### Finding the share of Re replaced by Os at which Re (hcp) reaches a target shear modulus

This section seeks the share of Re replaced by Os that brings the shear modulus of Re (hcp) to 143 GPa, within 4 GPa. The calculations are done with PET-OMAD-S in UPET. Within this work, runs are possible at 0, 12.5, 50, 87.5 and 100 % and at no other settings.

A first run is made at 0 % and gives 131 GPa.

Because the opening run already used the outermost setting and came out too low, the search could move in one direction only. The next run used 50 %, with the result 189 GPa.

Drawing a straight line through the last two results puts the target at about 10 %, so the next run is at 12.5 %, the nearest setting available. It gives 140 GPa.

With this value inside the tolerance, the search is complete after three runs.

The complete set of runs, arranged in the order in which they were made, is given in the table that follows.

```
share replaced (%)  shear modulus (GPa)
0                                   131
50                                  189
12.5                                140
```